Which of 9 films with (0001) faces has a surface energy of 1.294 J/m², within 0.060 J/m²? We calculated the surface energy with SevenNet-0+D3(BJ) in SevenNet, one candidate at a time.

We list below the mean nearest-neighbour distance of each candidate. The values come from earlier calculations.

| candidate | crystal structure | film | mean nearest-neighbour distance (Å) |
|---|---|---|---|
| GeO2(0001) | P3_221 | 9.5 Å | 1.7498 |
| SnO2(0001) | P3_121 | 10.4 Å | 1.9559 |
| Gd2O3(0001) | P-3m1 | 11.7 Å | 2.3129 |
| In2O3(0001) | R-3c | 4.8 Å | 2.0421 |
| Ga2O3(0001) | R-3c | 9.0 Å | 1.8891 |
| Si3N4(0001) | P6_3/m | 5.8 Å | 1.6596 |
| SiO2(0001) | P3_221 | 9.1 Å | 1.5975 |
| GaInO3(0001) | R-3 | 14.1 Å | 1.9988 |
| Al2O3(0001) | R-3c | 8.7 Å | 1.7969 |

Earlier results for films with (0001) faces show that those with a larger mean nearest-neighbour distance mostly have a lower surface energy. We used this to guide the choice.

1. For Gd2O3(0001), the first candidate, the surface energy is 1.140 J/m².
2. To raise the result, we chose In2O3(0001), whose mean nearest-neighbour distance is smaller (2.0421 Å). This gives 1.308 J/m².

Its value matches 1.294 J/m² within the tolerance, so this crystal is the one we looked for.